**Search over thickness of a film with (10-10) faces for a set surface energy in BN (wurtzite)**

Runs with PET-OMat-S in UPET are used to pin down the thickness of a film with (10-10) faces at which the surface energy of BN (wurtzite) equals 2.071 J/m², to within 0.001 J/m². We can run at 6.6, 11.1, 15.5 and 19.9 Å and at no other settings.

A first calculation at 15.5 Å comes out at 2.069 J/m². The result falls short of the target, but one run alone says nothing about the direction, so 19.9 Å is tried next and gives 2.071 J/m². That is near enough to 2.071 J/m². Search finished after two runs.